### Screening crystals that contain beryllium for a target minimum direct gap

Our question: which of 12 crystals that contain beryllium has a minimum direct gap of 4.8 eV, within 0.2 eV? We calculate the minimum direct gap for one candidate at a time, with PBE in the unnamed code.

Each candidate's volume per atom is known from earlier calculations. The table lists them.

| candidate | structure | volume per atom (Å³) |
|---|---|---|
| ZnBe3TeSe2S | Cm | 19.4 |
| Zn3Be2Te3Se2 | R3m | 24.5 |
| SrBe3O4 | P-62c | 10.4 |
| MgBe3Te2S2 | R3m | 20.8 |
| BeCd2Se2S | I-4m2 | 23.9 |
| BeGa2O4 | P2_1/m | 11.6 |
| ZnBe3O4 | Amm2 | 8.6 |
| MgBe3O4 | P3m1 | 8.3 |
| ZnBe3Se3S | R3m | 18.0 |
| BaBe3O4 | P-62c | 11.0 |
| Be3HgTe2S2 | R3m | 21.5 |
| KBe2BO3F2 | R32 | 12.5 |

Among crystals that contain beryllium, a larger volume per atom mostly goes with a smaller minimum direct gap. This guides our choice. Candidate one is ZnBe3Se3S, with a result of 2.6 eV. With the result below the target, the search moved to SrBe3O4, whose volume per atom is smaller at 10.4 Å³, and obtained 4.1 eV. Since the value is too low, a crystal with a smaller volume per atom is chosen next. This is MgBe3O4, with 8.3 Å³, and it gives 4.7 eV. This crystal is the one we were looking for.